Our task is to find a crystal. It should have a maximum zone-centre phonon frequency without LO shift of 859 cm⁻¹, within 20 cm⁻¹. The candidates are 12 crystals that contain silicon, and we calculate them one by one with SevenNet-0 in SevenNet. Earlier calculations give the mean nearest-neighbour distance of each candidate. The table below lists these values.

| candidate | mean nearest-neighbour distance (Å) |
|---|---|
| W3MoSi7Ge (I4mm) | 2.62 |
| Hf2VRu3Si3 (Amm2) | 2.53 |
| Ni3PdSi2 (P-3m1) | 2.38 |
| NbSi5C6 (P3m1) | 1.91 |
| Si3Sn3N8 (C2) | 1.81 |
| Si4Ge5Sn (I-4m2) | 2.45 |
| SiGe7 (P3m1) | 2.46 |
| Si6GeSn (P-42m) | 2.40 |
| WSiC2 (Cm) | 1.91 |
| CoNiRuSi6 (I4mm) | 2.35 |
| Hf3Co4Ni2Si6 (F222) | 2.37 |
| RuSi2 (fluorite) | 2.46 |

We can use earlier results for crystals that contain silicon. In these, a larger mean nearest-neighbour distance usually comes with a lower maximum zone-centre phonon frequency without LO shift. So the mean nearest-neighbour distance helps us choose.

The first candidate is RuSi2. Its maximum zone-centre phonon frequency without LO shift comes out as 255 cm⁻¹. The result is below what we want. We turn to Si3Sn3N8, which has a smaller mean nearest-neighbour distance of 1.81 Å. Its calculation gives 873 cm⁻¹. This crystal is the one we wanted. The search ends after two runs.